The task is to find, among 10 crystals of space group P3m1 that contain selenium, a crystal whose maximum zone-centre phonon frequency without LO shift is 149 cm⁻¹ within 20 cm⁻¹. The calculations use PBE in VASP 6.6.1. They are done one candidate at a time. The bulk modulus of every candidate is known from earlier calculations. Here they are.

\begin{tabular}{lr}
\hline
candidate & bulk modulus (GPa) \\
\hline
ZnCdSe2 & 48.92 \\
Zn5CdSe2S4 & 62.17 \\
Cd4Te2SeS & 40.68 \\
Be2Hg2SeS3 & 60.34 \\
CaTiSeO2 & 100.25 \\
Zn4Te2SeS & 50.40 \\
Hg4Te2SeS & 38.09 \\
BeCdSeS & 57.07 \\
Hg4Te3Se & 35.25 \\
MgZn2Se3 & 51.83 \\
\hline
\end{tabular}

Among crystals of space group P3m1 that contain selenium, a higher bulk modulus mostly goes with a higher maximum zone-centre phonon frequency without LO shift. Earlier results show this. It guides which candidate to try next.

First candidate: ZnCdSe2, with a maximum zone-centre phonon frequency without LO shift of 195 cm⁻¹. We are above the target. We pick a crystal with a lower bulk modulus. That is Cd4Te2SeS, with 40.68 GPa, and it gives 254 cm⁻¹. This goes against the rule of thumb: Cd4Te2SeS lies further from the target. The bulk modulus alone does not decide the outcome. We go on. We are above the target. We pick a crystal with a lower bulk modulus. That is Hg4Te3Se, with 35.25 GPa, and it gives 148 cm⁻¹. This crystal is the one sought. The search took three runs.